## Search over biaxial strain in the (10-10) plane for a target volume per atom of ZrTi2N3 (P-3m1)

To find out which biaxial strain in the (10-10) plane brought the volume per atom of ZrTi2N3 (P-3m1) to 10.12 Å³ (within 0.04 Å³), I did a series of calculations in VASP 6.6.1 with PBEsol. The calculations could only be run at -3, -1.5, 0, +1.5 and +3 %.

At -1.5 %, the first result was 9.94 Å³. The result so far was too low, and stretching a crystal usually gives it more volume. That pointed to 0 % as the next setting, which gave 10.14 Å³. That matched the target of 10.12 Å³ within the tolerance, so I stopped.